Here is how I found the share of Pt replaced by Pd at which TiPtGe (half-Heusler) has a lattice parameter a of 5.997 Å, to within 0.001 Å. All runs were done with BEEF-vdW in VASP. The settings open to us are 0, 25, 50, 75 and 100 %, and no other values can be run.

The first setting was 25 %, with a result of 6.002 Å. The value was too high. A single run says nothing about the direction, so the second run went to 50 %, where the result was 5.997 Å. Since this lies within the tolerance, the search was complete after two runs.